At what share of N replaced by C does TiNbN2 (P4/mmm) reach a density of states near the Fermi level of 0.34 states/eV per atom, within 0.01 states/eV per atom? I worked it out with PBEsol calculations in SIESTA 5.4.2. Before these calculations, the geometries had already been relaxed with LDA. Runs are only possible at 0, 25, 50, 75 and 100 %, so I'll stick to those.

My first run was at 100 %, which gives 0.31 states/eV per atom. A run at one limit of the range gave a value that is too low. The search can only move inward from there. Next comes 75 %, with a result of 0.32 states/eV per atom. From a linear estimate on the last two runs, the target should be at about 25 %. I went with 25 %, the nearest option, and it gives 0.40 states/eV per atom. The results at 25 % and 75 % are on either side of the target, so I picked 50 % in between and got 0.34 states/eV per atom. That falls inside the tolerance, and the search took four runs in total.